Among 14 crystals of four elements, a density of 13.41 g/cm³, within 0.30 g/cm³, is sought. Each candidate is calculated in turn with LDA in VASP. For all candidates the mean atomic mass is known and listed below.

| candidate | structure | mean atomic mass (u) |
|---|---|---|
| CrAgTeS | R3m | 79.9 |
| Ti2Ni2SiGe | Pmn2_1 | 52.3 |
| Hf2Mo2C3N | R3m | 74.9 |
| NaLaZr2O6 | Fm-3m | 44.0 |
| Ga3In2As3P2 | R3m | 72.6 |
| MgZn3Be2Se6 | P31m | 59.4 |
| ZrHfGe2O8 | I-4m2 | 45.2 |
| MgSc4CdS8 | F-43m | 40.9 |
| Co2NiRuSi8 | I4/mmm | 41.9 |
| MnHgTeSe | R-3m | 115.5 |
| Ge2SnTe2Se | P3m1 | 99.7 |
| NbW2CN2 | P-6m2 | 83.4 |
| NbCrMo2N4 | P-3m1 | 49.1 |
| HfNbGe2O8 | I-4m2 | 45.4 |

Among crystals of four elements, those with a higher mean atomic mass have mostly had a higher density in earlier results, and the search uses this.

First candidate: NbCrMo2N4. Its density comes out as 8.66 g/cm³. The value lies below the target, so NbW2CN2 is chosen for its higher mean atomic mass, 83.4 u. It yields 13.59 g/cm³. After two runs, NbW2CN2 meets the target with 13.59 g/cm³.